Band gap of ZrHfO4 (Pmmn) as a function of strain along [010] under uniaxial stress

At which strain along [010] under uniaxial stress does the band gap of ZrHfO4 (Pmmn) come to 4.08 eV, within 0.01 eV? Calculations with PBE in VASP give the answer. Keep in mind that runs exist for 0, +1, +2 and +3 % only.

A first calculation at +2 % yields 4.12 eV.

Too high. Since one point says nothing about the direction, we make a second run at +3 %, which gives 4.08 eV.

This meets the target within the tolerance. In total the search took two runs.